### Crystals of three elements screened for volume per atom

Among 13 crystals of three elements, I searched for one with a volume per atom of 34.0 Å³, within 0.9 Å³. The calculations used PBE in VASP 6.6.1, one candidate per run.

This table lists the known mean atomic mass of every candidate.

```
candidate         mean atomic mass (u)
LuAuC6 (Pm-3m)                      56
ZnBe4Te (P4mm)                      38
ZrTi2C3 (I4/mmm)                    37
Zn2SnN2 (P6/mmm)                    55
ZnCd5Te6 (P-4m2)                   116
Ba2Mo2Te (P3m1)                    119
AlIn2As3 (Cc)                       80
PtSeS4 (I-42m)                      67
SnBi2Sb2 (Ibam)                    156
AlGa2N3 (P1)                        35
LaPdSb4 (P4/mmm)                   122
Ge3BiN (Pm-3m)                      88
AlGa2P3 (P6_3mc)                    43
```

The choice was guided by earlier results for crystals of three elements. In those, a higher mean atomic mass mostly came with a larger volume per atom. The search began with LuAuC6. That gives 10.6 Å³. That is too low. So the next candidate has a higher mean atomic mass: SnBi2Sb2, at 156 u. It gives 33.5 Å³. That matches the target of 34.0 Å³. The search ends with this crystal, after two runs.